The question is at which biaxial strain in the (001) plane the mean nearest-neighbour distance of Li2CdSiSe4 (I-4) reaches 2.402 Å, within 0.001 Å. We answer it with PBEsol calculations in GPAW. Only -1.2, 0, +1.2 and +2.4 % are possible settings for a run here.

We start at 0 % and get 2.397 Å. We are too low at the moment. We know that stretching a crystal usually moves its atoms apart. That points to +2.4 %, which gives 2.407 Å. A straight line through the last two runs reaches the target at about +1.2 %. The nearest available setting is +1.2 %, and it gives 2.402 Å. That is inside the tolerance. No further runs are needed.